Which of 9 crystals that contain tin reaches a band gap of 1.85 eV within 0.06 eV? We answer this by calculating each candidate in turn with PBEsol in FLEUR. Before these calculations, we relax the crystal structures with PBE+D3(BJ). The table lists the mean atomic mass of each candidate, which is already known.

```
candidate	mean atomic mass (u)
ZnSnO2 (I4mm)	54
ZrSnS4 (P2/m)	56
ZnSnO2 (P4/nmm)	54
SnO (P4/nmm)	67
ZnSnO2 (P4mm)	54
MgSnO2 (I4mm)	44
HfSnS4 (C2/m)	71
SnPbP2 (R3m)	97
TaSn2Se3S3 (P3m1)	83
```

Among crystals that contain tin, a higher mean atomic mass mostly goes with a smaller band gap, according to earlier results. The search uses this to pick the next candidate.

For SnPbP2, the first candidate, we obtain a band gap of 0.38 eV.

Since the value lies below the target, we choose a lower mean atomic mass and calculate SnO (67 u), which gives 0.00 eV.

The rule of thumb fails for SnO, whose result moves away from the target, showing that the mean atomic mass does not settle everything. The search proceeds. Since the value lies below the target, we choose a lower mean atomic mass and calculate MgSnO2 (44 u), which gives 1.82 eV.

With this result the search finds its crystal and stops after three runs.